We look for the biaxial strain in the (001) plane that brings the strain normal to the plane of Be2Si (antifluorite) to -0.652 %, within 0.100 %, using LDA calculations in SIESTA. We can compute the crystal only at -1, -0.5, +0.5 and +1 %.

Starting at +1 %, we get -1.384 %. The value so far is too low. Since a crystal that is stretched in a plane usually gets thinner across it, the next run moves to -0.5 %, which gives 0.598 %.

Fitting a straight line to the last two runs, we expect the target at about +0.45 %. The run at +0.5 %, the nearest setting, returns -0.674 %. This one is within the tolerance, and the search finishes.